### Searching crystals that contain tantalum for a target transverse speed of sound

Goal of this workflow: among 12 crystals that contain tantalum, find one whose transverse speed of sound is within 0.1 km/s of 2.7 km/s. The candidates are calculated one at a time in SevenNet 0.13.0 at the SevenNet-0 level. To guide the choice, here is the known mean atomic mass of each candidate.

```
candidate,mean atomic mass (u)
TaCo2Ir (P4/mmm),122.8
Li2TaNbO6 (R-3),38.4
Ba3Ti2TaO9 (P-3m1),55.5
TaWMoAs3 (P3m1),114.3
TaNb5N6 (Imm2),60.8
TaNbC2 (P-6m2),74.5
TiTa2N3 (Amm2),75.3
TaNbB2O8 (I-4m2),35.3
ZrTaC (R3m),94.7
BaNaTa2O6 (P4/mmm),61.8
Sr2TiTaO6 (Fm-3m),50.0
TaVBi2O8 (I-4m2),64.8
```

Among crystals that contain tantalum, a higher mean atomic mass has mostly gone with a lower transverse speed of sound in earlier results, and the search uses this to choose candidates.

We start with TaNbB2O8, which gives 4.7 km/s.

That is too high, so we move to a crystal with a higher mean atomic mass: ZrTaC, at 94.7 u. It gives 2.3 km/s.

From the last two results, a linear estimate gives a mean atomic mass of about 84.8 u. TiTa2N3, at 75.3 u, is the closest remaining candidate, and the calculation gives 3.6 km/s.

The search ends here without a match. Based on the results so far and the rule that guided the search, the wanted crystal should have a mean atomic mass between 75.3 u and 94.7 u, but none of the untried candidates falls in that range. The closest result came from ZrTaC, at 2.3 km/s.